Suppose we need the density of Bi2TeSe2 (R-3m) to be 6.951 g/cm³, within 0.030 g/cm³. Calculations with HSE06+D3 in VASP tell us which share of Se replaced by S achieves this. Calculations are available only at the following settings: 0, 33.3, 66.7, 83.3 and 100 %.

The search opens with a run at 0 %, which gives 7.546 g/cm³. Starting at the limit of the range, the first run gave too high a value. The remaining settings all lie on one side of it. Of these, 33.3 % comes next. Its run gives 7.346 g/cm³. Following a straight line through the previous two results leads to about 99 %, so the next run is at 100 %. It gives 6.935 g/cm³. This is close enough to 6.951 g/cm³ to end the search, which took three runs in total.